To find the biaxial strain in the (0001) plane that brings the volume per atom of ZrS2 (CdI2 type) to 22.494 Å³ (within 0.020 Å³), a series of SevenNet-l3i5+D3(BJ) calculations was run in SevenNet 0.13.0. Only the following settings can be checked: 0, +0.5, +1 and +1.5 %.

Starting at +1 % yields 22.344 Å³. The value so far is too low. Since stretching a crystal usually gives it more volume, the next run moves to +1.5 %, which gives 22.499 Å³.

Since this is within tolerance, the search ends after two runs. For reference, interpolation gives about +1.484 % as the setting for exactly 22.494 Å³.